The phonon-limited resistivity at 300 K of Ti2N (rutile) as a function of the biaxial strain in the (001) plane

The question is at which biaxial strain in the (001) plane the phonon-limited resistivity at 300 K of Ti2N (rutile) reaches 25 μΩ cm, within 1 μΩ cm. Calculations with PBEsol in the unnamed plane-wave code provide the answer. Only the settings 0, +1.2, +2.4 and +3.6 % can be examined, as the runs are restricted to these values.

The search begins at 0 %, where the value is 21 μΩ cm. With the first run placed at one end of the range of settings and its result too low, the remaining candidates all lay on one side, and the following run, at +1.2 %, gave 23 μΩ cm. A linear estimate based on the two most recent runs places the target near +2.4 %, so the next calculation is made at +2.4 %, the closest available setting. It yields 26 μΩ cm. This is close enough to the target of 25 μΩ cm, and the search ended after three runs.